We sought which of 9 films that contain gold has a work function of 4.66 eV, within 0.03 eV, calculating the work function one candidate at a time with PBEsol in VASP 6.6.1.

For each candidate, the table below gives the mean nearest-neighbour distance obtained in earlier calculations.

\begin{tabular}{lrrr}
\hline
candidate & crystal structure & film & mean nearest-neighbour distance (Å) \\
\hline
NiAuSn(001) & – & 12 Å, Sn at the surface & 2.651 \\
AgAu2Sn(11-20) & P-6m2 & 6.3 Å & 2.738 \\
Ag6AuSn(111) & – & 9 Å, Sn at the surface & 2.860 \\
AuSn(110) & – & 15 Å, Au at the surface & 2.949 \\
AuSnBi(11-20) & P3m1 & 6.3 Å & 2.806 \\
Ti3Ag2Au4(001) & – & 13 Å, Ag at the surface & 2.792 \\
AgAuPt2(010) & C2/m & 4.2 Å & 2.692 \\
BeAu(001) & P2\_13 & 11.6 Å & 2.396 \\
Fe2CoAu(110) & Pmmm & 8.5 Å & 2.457 \\
\hline
\end{tabular}

Among films that contain gold, a larger mean nearest-neighbour distance has mostly gone with a smaller work function in earlier results, and the choice of candidates is guided by this. A first calculation for AgAuPt2(010) gives 5.04 eV. With the result above the target, we turned to Ag6AuSn(111), whose mean nearest-neighbour distance of 2.860 Å is larger, and found 4.39 eV. A linear estimate from the last two results places the target near a mean nearest-neighbour distance of 2.790 Å. The closest remaining candidate is Ti3Ag2Au4(001), with 2.792 Å. It gives 4.65 eV. This crystal is therefore the one that was looked for, and the search ends after three runs.